Among 14 crystals that contain fluorine, we search for one whose volume per atom is 17.489 Å³ within 0.700 Å³. The candidates are calculated one by one with r2SCAN+D3(BJ), using VASP 6.6.1. The mean atomic mass is known beforehand for all candidates and is given in the following table.

```
candidate          structure  mean atomic mass (u)
VF4                   P2_1/c                  25.4
Li2MgHgF6             P4/mmm                  35.3
K2GeF6                 P-3m1                  29.4
LiF                   I4/mmm                  13.0
K2CdBr2F2             P4/mmm                  55.5
HgF                 wurtzite                 109.8
TiAs2O6F2              P-3m1                  30.2
Rb2CdCl2F2            P4/mmm                  56.0
KNaF2                   R-3m                  25.0
CsCdF3      cubic perovskite                  60.5
AuPF4                   Cmmm                  50.7
As2I2F11                  C2                  40.8
ZrF4                    Ccce                  33.4
H3CF                  P2_1/c                   6.8
```

Earlier results suggest a useful rule for crystals that contain fluorine: those with a higher mean atomic mass mostly have a larger volume per atom. The search followed this rule.

The search begins with K2GeF6. Its volume per atom is 13.666 Å³. To bring the value up, we take AuPF4, which has a higher mean atomic mass (50.7 u). This gives 15.050 Å³. The result is below the target. We therefore pick CsCdF3, whose mean atomic mass is higher at 60.5 u, and obtain 17.893 Å³. The result for CsCdF3 is 17.893 Å³, close enough to 17.489 Å³. That ends the search after three runs.